The question for Zn3HgS4 (P3m1) is at which thickness of a film with (11-20) faces its band gap reaches 2.373 eV, within 0.040 eV. We answer it with LDA calculations in CP2K. We did not relax the structures with the same method. They had been relaxed with HSE06 before these calculations. Only the settings 3.9, 5.8, 7.7 and 9.6 Å are available for runs.

A first run at 9.6 Å yields 1.557 eV.

The first run already used the setting at the end of the range, and its value came out too low. Only settings on one side remain, so the next run used 7.7 Å, which gave 1.812 eV.

The direction was right, but the step was too short. At 3.9 Å, further along, the result is 2.395 eV.

That result falls inside the tolerance, and the search ends after three runs.